This search concerns LiMnAsO4 (Pnma) and its lattice parameter c. The target is 4.969 Å, with a tolerance of 0.002 Å. The setting to vary is the share of Mn replaced by Fe, and the runs use PBE in the unnamed code. We can run calculations at the following settings only: 0, 25, 50, 75 and 100 %.

At 25 %, the first run gives 4.963 Å. The value so far is too low. The direction of change is not yet known. A run at 50 % is made to find it. It gives 4.951 Å.

The last step went in the wrong direction. A run on the other side, at 0 %, gives 4.974 Å. The search ends without a match. The target 4.969 Å falls between the results of the neighbouring settings 0 % and 25 %. Neither lies within the tolerance. The best of the two is 0 %, at 4.974 Å. Interpolating linearly, the target would be reached near 11 %.